The question addressed here is at which share of Be replaced by Mn the bulk modulus of BeSe (zinc blende) reaches 66 GPa, within 1 GPa, and it is answered by r2SCAN calculations in VASP. Calculations are available only at 0, 25, 50, 75 and 100 %, so the answer can be given only in terms of these settings.

Starting at 25 %, the first run returns 73 GPa. Since the result is too high and the direction of change is not yet known, a second run is carried out at 50 %, which yields 66 GPa. At 50 %, the calculation gives 66 GPa, which is close enough to 66 GPa, and the search therefore stops after two runs.